Calculations with MACE-MPA-0 in MACE are carried out at several settings of biaxial strain in the (001) plane in order to determine where the maximum zone-centre phonon frequency without LO shift of GeO2 (rutile) reaches 741 cm⁻¹, within 2 cm⁻¹. Calculations are available only at the following settings: 0, +0.8, +1.6 and +2.4 %.

An initial calculation at +0.8 % yields 763 cm⁻¹. As the value is too high and its dependence on the setting is not yet known, the next run is made at +2.4 %, with the result 741 cm⁻¹. The result matches the target within the tolerance, and the workflow stops after two runs.